Finding the share of Te replaced by Se that gives CdCu2SiTe4 (Aem2) the density we want

Our goal here is a density of 5.71 g/cm³ for CdCu2SiTe4 (Aem2), within 0.04 g/cm³. We vary the share of Te replaced by Se and calculate each setting with PBEsol in the unnamed plane-wave code. Here the calculations cover 0, 12.5, 62.5, 87.5 and 100 % and no other settings.

We start at 100 % and get 5.44 g/cm³. Starting at an end of the range, we get a value that is too low. That leaves one direction to search in. 62.5 % comes next and gives 5.63 g/cm³.

The last step helps but doesn't reach the target, so we continue to 12.5 %. That gives 5.83 g/cm³. No setting does the job. The neighbours 12.5 % and 62.5 % bracket 5.71 g/cm³, but both miss the tolerance. Of the two, 62.5 % gets nearest, with 5.63 g/cm³. Interpolating linearly between them, we would hit 5.71 g/cm³ at about 42 %.

Here are all the runs we just went through, in the order we made them.

```
share replaced (%)  density (g/cm³)
100                            5.44
62.5                           5.63
12.5                           5.83
```